Among 15 films that contain tin, one with an electron affinity of 3.90 eV (tolerance 0.10 eV) is sought. Each candidate is calculated in turn with PBEsol in VASP 6.6.1. Mean nearest-neighbour distance for each candidate, from earlier calculations:

```
candidate          crystal structure    film  mean nearest-neighbour distance (Å)
SnS2(001)                      Fd-3m   7.8 Å                                 2.51
MgSnAs2(110)                   I-42d   8.6 Å                                 2.58
Sn4PbSe5(100)                 I4/mmm   8.5 Å                                 2.79
HfSnO4(110)                   I4_1md   9.6 Å                                 2.01
Cs2SnI6(111)                   Fm-3m  13.3 Å                                 3.11
SiGeSn2O8(100)                  Cmm2   9.6 Å                                 1.85
TiSnSe4(110)                    Imma   5.2 Å                                 2.48
SnPb3Te2Se2(100)                C2/m  14.4 Å                                 2.97
VSnO4(100)                      Cmmm  13.0 Å                                 1.90
Sn2SeS(11-20)                   R-3m   4.1 Å                                 2.65
Al2CdSnSb4(010)                   Cm   9.0 Å                                 2.70
SnTe(001)                  rock salt   6.3 Å                                 2.90
GeSn2Te2Se(11-20)               P3m1   6.4 Å                                 2.72
CdSnTe2(11-20)                  R-3m   8.7 Å                                 2.85
Ge2SnN4(010)                  P2_1/m   4.8 Å                                 1.83
```

Earlier results for films that contain tin show that those with a larger mean nearest-neighbour distance mostly have a smaller electron affinity. This guides the choice. First: SnPb3Te2Se2(100), giving 3.66 eV. Too low. Next is SnTe(001), whose mean nearest-neighbour distance is smaller (2.90 Å). Result: 3.40 eV. SnTe(001) moves away from the target, so mean nearest-neighbour distance is not the only factor. Continuing. To bring the value up, Al2CdSnSb4(010) is next, as its mean nearest-neighbour distance is smaller (2.70 Å). The result is 4.43 eV. A linear estimate places the target near a mean nearest-neighbour distance of 2.80 Å. Of the remaining candidates, Sn4PbSe5(100) (2.79 Å) is closest and yields 3.87 eV. This matches 3.90 eV within the tolerance, so this crystal is the one looked for.